# Determination of the shear strain between [11-20] and [0001] that sets the mean nearest-neighbour distance of Sc4AlN5 (R-3m)

At which shear strain between [11-20] and [0001] does the mean nearest-neighbour distance of Sc4AlN5 (R-3m) come to 2.17 Å, to within 0.01 Å? Calculations with MACE-MPA-0 in MACE 0.3.16 are used to find out. Only the settings 0, +1.8, +3.6 and +5.4 % can be run.

The search starts at +5.4 %, with a result of 2.15 Å. Starting from an end setting gave a result that is too low. The search therefore proceeds in the one direction left open, to +1.8 %, where the result is 2.19 Å. A straight line through the last two runs reaches the target at about +3.6 %. The nearest available setting is +3.6 %, which gives 2.17 Å. The result is within the tolerance, so no further runs are needed. Total: three runs.